### ZnSe (wurtzite): mean nearest-neighbour distance as a function of biaxial strain in the (0001) plane

The question is at which biaxial strain in the (0001) plane the mean nearest-neighbour distance of ZnSe (wurtzite) reaches 2.4567 Å, within 0.0008 Å. Calculations with rSCAN in GPAW answer it. The permitted settings are -0.75, 0, +0.75 and +1.5 %. Runs at other settings are not possible.

Starting at -0.75 % gives a value of 2.4365 Å.

The value so far is too low. It is known that stretching a crystal usually moves its atoms apart. The next setting is chosen on the side this points to. That setting is 0 %. It gives 2.4468 Å.

A linear estimate from the last two runs puts the target near +0.72 %. The run is made at +0.75 %, the closest setting. The result is 2.4541 Å.

The value moved toward the target without reaching it. The next setting is +1.5 %. It yields 2.4562 Å.

This is close enough to the target. No further runs are needed.

The following table records each run described above, from first to last.

```
strain (%)	mean nearest-neighbour distance (Å)
-0.75	2.4365
0	2.4468
0.75	2.4541
1.5	2.4562
```